GaIn3SbAs3 (Pm): density against biaxial strain in the (001) plane

For GaIn3SbAs3 (Pm), the density depends on the biaxial strain in the (001) plane. Using WC in GPAW, we search for the biaxial strain in the (001) plane that gives 5.73 g/cm³, within 0.01 g/cm³. Consider only -2.25, -1.5, -0.75 and 0 %, since runs at any other setting are not possible here.

At 0 %, the calculation yields 5.60 g/cm³. With the value too low, the next setting is chosen on the side indicated by the fact that stretching a crystal usually lowers its density. This is -1.5 %, and the result is 5.70 g/cm³. The line through the two most recent results meets the target at roughly -1.95 %. Rounded to an available setting, this is -2.25 %, giving 5.75 g/cm³. Result. Between -2.25 % and -1.5 % there is no further setting, and the target 5.73 g/cm³ lies between their results. Neither is within the tolerance. The best available choice is -2.25 %, which gives 5.75 g/cm³. Interpolating linearly, the target corresponds to about -1.95 %.